# Finding the share of Ga replaced by Al that gives LiGaO2 (P4/mmm) a wanted density

For LiGaO2 (P4/mmm), we look for the share of Ga replaced by Al that brings the density to 4.188 g/cm³, within 0.080 g/cm³. Each setting is calculated with PBE+D3, using GPAW 26.7.0. Possible runs are restricted to the settings 0, 33.3, 66.7 and 100 %.

A first calculation at 33.3 % gives 4.738 g/cm³. The value is above the target. With a single point the direction is not yet known, so we try 100 % next and get 3.586 g/cm³. The linear estimate from the last two runs is about 65 %. The nearest setting that can be used is 66.7 %. It gives 4.183 g/cm³. With this, the target 4.188 g/cm³ is met within the tolerance. The search is complete.